I ask which of 10 crystals that contain nickel has a c-axis thermal expansion coefficient at 300 K of 8.1 ×10⁻⁶/K, within 0.6 ×10⁻⁶/K, and calculate the c-axis thermal expansion coefficient at 300 K for one candidate at a time with PET-OMAD-S in UPET. I list the Debye temperature of each candidate as found in earlier calculations.

| candidate | structure | elastic Debye temperature (K) |
|---|---|---|
| Al3Ni | P-6m2 | 411.66 |
| Ni3Pb2Se2 | R-3m | 200.87 |
| NiIr3 | P-6m2 | 389.68 |
| InNi | P6/mmm | 303.63 |
| NiAs | NiAs type | 323.11 |
| Co3NiSi4 | R3 | 606.63 |
| AlNi | R-3m | 467.11 |
| NiS | NiAs type | 263.61 |
| NiRh3 | P-6m2 | 441.18 |
| NiTe | NiAs type | 262.50 |

In earlier results for crystals that contain nickel, crystals with a higher Debye temperature mostly had a smaller c-axis thermal expansion coefficient at 300 K. I rely on this when picking the next candidate.

The first candidate is NiTe, and its c-axis thermal expansion coefficient at 300 K comes out as 23.9 ×10⁻⁶/K.

To bring the value down I take NiAs, whose Debye temperature of 323.11 K is higher. It yields 18.8 ×10⁻⁶/K.

A linear estimate from the last two results places the target near a Debye temperature of 450.27 K. The closest remaining candidate is NiRh3 (441.18 K). It gives 8.6 ×10⁻⁶/K.

This crystal fits 8.1 ×10⁻⁶/K, and it ends the search after three runs.